## Locating a crystal with a chosen band gap among crystals that contain sodium

We look for a crystal among 10 crystals that contain sodium whose band gap is 3.399 eV, to within 0.100 eV. Each candidate is calculated separately with PBEsol, using GPAW.

The following table gives, for each candidate, the volume per atom as found in earlier calculations.

```
candidate,volume per atom (Å³)
NaYO2 (R-3m),13.616
NaMg14V (P-6m2),22.198
NaInICl (P4/mmm),32.985
NaScCdHg (P4mm),22.523
CsKNa2 (P4/mmm),58.938
Na4Au2SeC (Amm2),20.264
Na4TiO4 (P-1),14.036
NaCuCl2 (R-3m),18.436
Na3PS4 (P-42_1c),20.816
NaLiSe2 (P6_3/mmc),21.561
```

Earlier results for crystals that contain sodium show that those with a larger volume per atom mostly have a smaller band gap. This guides the choice of the next candidate. We begin with NaScCdHg. Result: 0.000 eV. Too low. The next candidate should have a smaller volume per atom, so we take NaYO2, whose volume per atom is 13.616 Å³. Result: 4.413 eV. A straight line through the last two results puts the target at a volume per atom of about 15.663 Å³. Of the remaining candidates, Na4TiO4 (14.036 Å³) comes nearest. It gives 3.366 eV. Hence this crystal is the one we set out to find, and the search ends.